## Tuning the mean nearest-neighbour distance of W3MoSe8 (Imm2) by adjusting the biaxial strain in the (010) plane

The aim here is to find the biaxial strain in the (010) plane at which W3MoSe8 (Imm2) has a mean nearest-neighbour distance of 2.5164 Å, give or take 0.0010 Å, using calculations with GFN1-xTB in tblite. Only certain settings are open to the calculations here, namely -1.6, -0.8, 0, +0.8 and +1.6 %.

The first run, at 0 %, gives 2.5260 Å. At this point the value is too high. It is well established that stretching a crystal usually moves its atoms apart, so -0.8 % is the sensible next step. It gives 2.5209 Å. If the last two results are joined by a straight line, the target lies at about -1.51 %. The nearest setting available, -1.6 %, gives 2.5160 Å. That is within the tolerance, so the search stops here.

The table below lists every calculation described above, in the order in which it was carried out.

```
strain (%)  mean nearest-neighbour distance (Å)
0                                        2.5260
-0.8                                     2.5209
-1.6                                     2.5160
```